## Finding the biaxial strain in the (0001) plane for a target minimum direct gap in AlGaAsP (P3m1)

We look for the biaxial strain in the (0001) plane at which AlGaAsP (P3m1) has a minimum direct gap of 1.175 eV. A deviation of up to 0.010 eV is accepted. The calculations use LDA in GPAW 26.7.0. Runs can be carried out at -1, -0.5, 0, +0.5 and +1 % and at no other settings.

The first run is at +0.5 %. It gives 1.107 eV. The value so far is too low. The direction of change is not yet known. A run at −0.5 % is made to find it. It gives 1.249 eV. A straight line through the last two runs reaches the target at about +0.02 %. The nearest available setting is 0 %. It gives 1.180 eV. This value is close enough to 1.175 eV. The search ends after three runs.